### Finding the biaxial strain in the (100) plane at which PtSn2SeS5 (Cm) reaches a target minimum direct gap

Target: a minimum direct gap of 1.085 eV ± 0.004 eV for PtSn2SeS5 (Cm). Runs with PBE+D3(BJ) in GPAW 26.7.0 vary the biaxial strain in the (100) plane until the target is met. Runs are possible only at 0, +1, +2 and +3 %.

A run at 0 % opens the search with 1.138 eV. The opening run takes an extreme setting. Its value comes out too high, so only the settings on one side stay in play. Next is +1 %, which gives 1.113 eV. The linear estimate from the last two runs is about +2.1 %. We run at +2 %, the closest available setting, and get 1.086 eV. The result is close enough to the target of 1.085 eV. The search stops here.